### Finding a crystal with a given formation energy among crystals of four elements

The question is which of 14 crystals of four elements has a formation energy of -0.737 eV/atom within 0.100 eV/atom. To answer it, we calculate the formation energy with AM05 in SIESTA 5.4.2, taking the candidates one by one. For each candidate the mean atomic mass is already known, as the following table shows.

```
candidate   structure  mean atomic mass (u)
YScGaN3          P3m1                  40.9
SnSb2Te2S2      I-4m2                  97.4
SrLi2Nb2O7     I4/mmm                  33.3
CdPbTeSe          R3m                 131.5
AlGaIn2Te4       I222                 104.6
SrCaSn2O6      P4/mmm                  46.1
LiLaCdP2         Pmmm                  64.0
CaSn2PbO6      P4/mmm                  58.1
MgZn4HgO6          Cm                  48.5
Li2TaSbO6         R-3                  41.3
CsPbIF2        P4/mmm                 101.0
KLaTi2O6        I-42m                  37.0
Mg3ZnSn2O8       R-3m                  36.0
ZnHgPbSe3        P3m1                 118.3
```

Earlier results for crystals of four elements show that those with a higher mean atomic mass mostly have a higher formation energy, and this guides our choice among the candidates. We start with ZnHgPbSe3, whose formation energy comes out as -0.372 eV/atom. Since the result is too high, AlGaIn2Te4 comes next. Its mean atomic mass of 104.6 u is lower. The calculation gives -0.152 eV/atom. The rule of thumb fails for AlGaIn2Te4, whose result lies further from the target, and this reminds us that the mean atomic mass is not the only influence. We carry on with the search. Since the result is too high, SnSb2Te2S2 comes next. Its mean atomic mass of 97.4 u is lower. The calculation gives -0.069 eV/atom. Contrary to the rule of thumb, SnSb2Te2S2 took us further from the target, which shows that the mean atomic mass does not decide everything. The search goes on. As the last result is too high, we pick LiLaCdP2, whose mean atomic mass of 64.0 u is lower, and find -0.789 eV/atom. Since this is within the tolerance of the target, this crystal is the one we were looking for.